Searching crystals that contain phosphorus for a target formation energy

The search covers 13 crystals that contain phosphorus. The goal is a formation energy of -0.28 eV/atom, within 0.03 eV/atom. One by one, candidates get an RPBE+D3 calculation in GPAW.

We already know the mean atomic mass of all candidates. Here it is.

```
candidate,structure,mean atomic mass (u)
BaNaIn3P4,P-43m,69.85
GaP,wurtzite,50.35
GaP,rock salt,50.35
GaP,R-3m,50.35
GaP,zinc blende,50.35
AlP,R-3m,28.98
SnPbP2,P3m1,96.96
BP,R-3m,20.89
Ga3As2P,Imm2,65.00
AlP,zinc blende,28.98
B6P,R-3m,13.69
GePbP2,P3m1,85.44
Al2PN,P3m1,24.74
```

A rule of thumb guides the next pick. In earlier results for crystals that contain phosphorus, those with a higher mean atomic mass mostly have a higher formation energy.

For GaP (zinc blende), the first candidate, the formation energy is -0.44 eV/atom.

The result is below the target. We turn to a crystal with a higher mean atomic mass: BaNaIn3P4, at 69.85 u. Its result is -0.29 eV/atom.

This crystal is the one that was sought, and the search stops.